**Elastic constant C33 of crystals of space group R-3m: search for a target value**

To find which of 15 crystals of space group R-3m has an elastic constant C33 of 303.0 GPa within 10.0 GPa, candidates are calculated singly with MACE-MPA-0 in MACE.

For each candidate, the mean nearest-neighbour distance is known from earlier calculations:

\begin{tabular}{lr}
\hline
candidate & mean nearest-neighbour distance (Å) \\
\hline
MnFe2Co & 2.48 \\
TaNiSi4 & 2.36 \\
Mn2Fe5 & 2.46 \\
Cu2ICl & 2.70 \\
LuCuO2 & 1.94 \\
Cr4MoN5 & 2.07 \\
CoNi4Si10 & 2.33 \\
Co3Ni2Si10 & 2.31 \\
LaYSb2 & 3.17 \\
MgTl2N2 & 2.34 \\
Sc5Ga2N7 & 2.21 \\
GePb4 & 2.86 \\
W4C3 & 2.13 \\
LuSiO & 2.25 \\
Ni3RuSi8 & 2.36 \\
\hline
\end{tabular}

Earlier data on crystals of space group R-3m show that the elastic constant C33 is mostly lower where the mean nearest-neighbour distance is larger. This holds for crystals of space group R-3m and directs the search.

1. For CoNi4Si10, the first candidate, the elastic constant C33 comes out as 265.7 GPa.
2. The target lies above this value, so Sc5Ga2N7, at a smaller mean nearest-neighbour distance of 2.21 Å, is calculated next: 415.4 GPa.
3. By a straight line through the two latest results, the target lies near a mean nearest-neighbour distance of 2.30 Å. The nearest remaining candidate is Co3Ni2Si10, with 2.31 Å, which gives 303.8 GPa.

This is the crystal sought. The search took three runs.